Density of Cd3Hg3Te5S (Pmmm) as a function of pressure

This entry tracks a search over pressure for Cd3Hg3Te5S (Pmmm). The target is a density of 8.60 g/cm³ within 0.08 g/cm³, and each run uses SevenNet-l3i5 in SevenNet 0.13.0. Available settings for the runs: 0, 1.5, 3 and 6 GPa, and no others.

A first run is made at 0 GPa and gives 7.97 g/cm³. Current result is too low, and pressure raises the density. That points to 1.5 GPa, which comes out at 8.20 g/cm³.

The target should fall at about 4.1 GPa, going by a straight line through the last two runs. 3 GPa is the nearest available choice and gives 8.42 g/cm³. Still short of the target, though the direction was right. Next is 6 GPa, with 8.80 g/cm³. Search ends without a match. The target of 8.60 g/cm³ lies between the results for 3 GPa and 6 GPa, which are neighbouring settings, but neither is within tolerance. Closest is 3 GPa at 8.42 g/cm³. A straight line between the two results reaches the target at about 4.4 GPa.